MgF2 (fluorite): lattice parameter a against pressure

Aim: find the pressure at which MgF2 (fluorite) has a lattice parameter a of 4.76 Å, within 0.01 Å. Method: MACE-MPA-0, run in MACE 0.3.16. The choice is restricted to 0, 4, 8 and 16 GPa.

The first run, at 0 GPa, gives 4.97 Å. The value so far is too high. Since pressure usually shortens the lattice parameters, the next setting is 8 GPa, on the side this points to. It gives 4.86 Å.

A straight line through the last two runs reaches the target at about 15.3 GPa. The nearest available setting, 16 GPa, gives 4.76 Å. This lies close enough to the target of 4.76 Å, and the search stops after three runs.

The runs so far, listed in the order in which they were carried out.

```
pressure (GPa),a (Å)
0,4.97
8,4.86
16,4.76
```